## Finding the strain along [001] under uniaxial stress that gives Zr3HfO8 (Pmm2) a chosen volume per atom

For Zr3HfO8 (Pmm2), I searched for the strain along [001] under uniaxial stress that gives a volume per atom of 11.23 Å³ within 0.02 Å³, using calculations with PBEsol in VASP. Runs were possible only at -1.2, 0, +1.2 and +2.4 %, so I had to choose from these values.

The first calculation was at 0 %, and the result was 11.02 Å³. Because stretching a crystal usually gives it more volume, and my value was too low, I tried +1.2 % next and obtained 11.12 Å³. The straight line through the two most recent points meets the target at about +2.5 %, so I chose +2.4 % as the nearest possible setting. This gave 11.23 Å³. Because this result is within the tolerance of the target, I did not need any further runs.